## A target estimated Vickers hardness among crystals of two elements

This brief searches 15 crystals of two elements for an estimated Vickers hardness of 11.7 GPa within 0.7 GPa. Candidates are calculated one by one with r2SCAN in the unnamed code. Below is the bulk modulus of each candidate, taken from earlier calculations.

| candidate | structure | bulk modulus (GPa) |
|---|---|---|
| GeC | P6_3mc | 189.9 |
| SiGe | P2_1 | 74.4 |
| Ge3N4 | I-43d | 206.4 |
| AlAs | wurtzite | 75.8 |
| Si7Ge | Pm | 93.8 |
| Si7Sn | P-43m | 86.8 |
| SnC7 | P-43m | 277.1 |
| Si7C | Pm | 108.4 |
| Si3N4 | I-43d | 274.3 |
| SiSn | P2_1 | 53.8 |
| Si5Sn | P3m1 | 82.6 |
| Ge7C | P-43m | 84.8 |
| GaSb | zinc blende | 53.4 |
| Si3Ge | P-4m2 | 90.8 |
| Si13C | R3 | 106.5 |

In crystals of two elements, as earlier results show, a higher estimated Vickers hardness mostly accompanies a higher bulk modulus. The search uses this as a guide.

A first calculation, for GaSb, gives 5.2 GPa.

As the value is below the target, Si7C is chosen next for its higher bulk modulus of 108.4 GPa. It yields 11.6 GPa.

The search ends with this crystal, which meets the target after two runs.